A search through crystals of space group P-43m for a wanted value of maximum zone-centre phonon frequency without LO shift

Calculations with PBEsol in VASP 6.6.1, one candidate at a time, are used to find which of 14 crystals of space group P-43m has a maximum zone-centre phonon frequency without LO shift of 994.23 cm⁻¹, within 20.00 cm⁻¹.

We start from known values. The bulk modulus of each candidate has been calculated before, and the table shows the results.

| candidate | bulk modulus (GPa) |
|---|---|
| NaAg3I4 | 25.65 |
| Rb4ZrSe4 | 15.78 |
| B4Sb3P | 118.47 |
| In4As3P | 58.32 |
| Ta3SiC4 | 220.12 |
| InB3N4 | 277.54 |
| Cu3AgCl4 | 55.98 |
| Zn4Te3S | 56.10 |
| Na3TaS4 | 9.00 |
| In3BSb4 | 51.58 |
| Sc3GaN4 | 153.31 |
| Tl4SnS4 | 29.09 |
| Zn4Te3Se | 53.16 |
| Na3CaYSe4 | 35.77 |

We can be guided by a trend seen before in crystals of space group P-43m: those with a higher bulk modulus mostly have a higher maximum zone-centre phonon frequency without LO shift.

Our first choice is B4Sb3P, which gives 666.71 cm⁻¹. Too low. We therefore choose Ta3SiC4, whose bulk modulus is higher (220.12 GPa), and find 721.81 cm⁻¹. The value falls short, which points to a crystal with a higher bulk modulus. For InB3N4 (bulk modulus 277.54 GPa) the calculation yields 991.78 cm⁻¹. The result fits the target of 994.23 cm⁻¹, so this is the crystal we wanted. In all, the search took three runs.